Selecting from sheets that contain selenium by minimum direct gap

We search 15 sheets that contain selenium for a minimum direct gap of 1.507 eV within 0.040 eV, calculating each candidate separately with PBE+D3(BJ) in VASP.

Each candidate already has a mean nearest-neighbour distance from earlier calculations. The table collects these values.

\begin{tabular}{lrr}
\hline
candidate & form & mean nearest-neighbour distance (Å) \\
\hline
PtSnSe3S & 4 layers & 2.5065 \\
W4Se3S5 & 2 layers & 2.4395 \\
Bi2Se2S & 2 layers & 2.8763 \\
PtSeS & parallel, Se over Se & 2.4454 \\
Bi2TeSe2 & 3 layers & 2.9461 \\
Pt2SnSe3S3 & 2 layers & 2.4504 \\
WTeSe & parallel, Se over a hollow & 2.6067 \\
SiSeS & turned 180°, Se over Se & 2.3723 \\
In2SeS & turned 180°, Se over a hollow & 2.5989 \\
Bi2Sb4Te7Se2 & 2 layers & 3.0038 \\
ZrSnSe3S & single layer & 2.6213 \\
Sc4Te3Se3 & 2 layers & 2.7063 \\
YInSe2S & 3 layers & 2.7022 \\
Ga2SeS & parallel, S over a hollow & 2.4099 \\
Hf3TiSe7S & 2 layers & 2.5515 \\
\hline
\end{tabular}

Earlier results for sheets that contain selenium show that those with a larger mean nearest-neighbour distance mostly have a smaller minimum direct gap. This guides the choice among the candidates. For Ga2SeS, the first candidate, the calculation yields 1.760 eV. Since the value is too high, we move to a larger mean nearest-neighbour distance and calculate PtSnSe3S (2.5065 Å), which yields 0.643 eV. A straight line through the last two results puts the target at a mean nearest-neighbour distance of about 2.4318 Å. Among the remaining candidates, W4Se3S5 comes nearest (2.4395 Å), and it gives 1.392 eV. The results so far and the search rule suggest that the wanted crystal should have a mean nearest-neighbour distance between 2.4099 Å and 2.4395 Å. No untried candidate falls in this range, so the search stops here. Across three runs, the closest value is 1.392 eV, for W4Se3S5.